Which of 9 crystals of space group Pm-3n comes to a Debye temperature of 535.63 K, within 10.00 K? Calculations with PBEsol in VASP 6.6.1, made one candidate at a time, answer this. I list below the mean nearest-neighbour distance of the candidates, as known from earlier calculations.

| candidate | mean nearest-neighbour distance (Å) |
|---|---|
| Cr3Ge | 2.3305 |
| Zr3Sn | 2.8670 |
| V3As | 2.4069 |
| W | 2.5923 |
| Cr3Si | 2.2979 |
| Ti3Sb | 2.6529 |
| AlMo3 | 2.5346 |
| Hf3Ge | 2.7609 |
| Nb3Ir | 2.6301 |

For crystals of space group Pm-3n, earlier results indicate that the Debye temperature is mostly lower where the mean nearest-neighbour distance is larger. I chose the candidates accordingly. A first calculation for Cr3Si gave 730.99 K. This is too high, so I turned to a crystal with a larger mean nearest-neighbour distance: AlMo3, whose mean nearest-neighbour distance is 2.5346 Å. It gave 519.26 K. The value was too low. V3As has a smaller mean nearest-neighbour distance (2.4069 Å) and gave 562.66 K. I found no crystal that meets the target of 535.63 K. Judging by the values obtained and by the rule used to choose candidates, the sought crystal would have a mean nearest-neighbour distance from 2.4069 Å to 2.5346 Å. None of the candidates not yet computed lies in this interval. Of those computed, AlMo3 came closest, with 519.26 K.